Tuning the volume per atom of GeSn (zinc blende) by biaxial strain in the (001) plane

Goal: a volume per atom of 27.501 Å³ for GeSn (zinc blende), within 0.090 Å³, by choice of biaxial strain in the (001) plane. The runs are done with PBEsol in Quantum ESPRESSO 7.5. Only the settings -3, -1.5, 0, +1.5 and +3 % are available for runs.

A first run at +3 % returns 29.377 Å³.

It is known that stretching a crystal usually gives it more volume. The value so far is too high, so the next run uses +1.5 %, with a result of 28.948 Å³.

A straight line through the last two points hits the target at about -3.6 %. At -3 %, the closest available, we obtain 27.559 Å³.

This falls within the tolerance. The search is complete after three runs.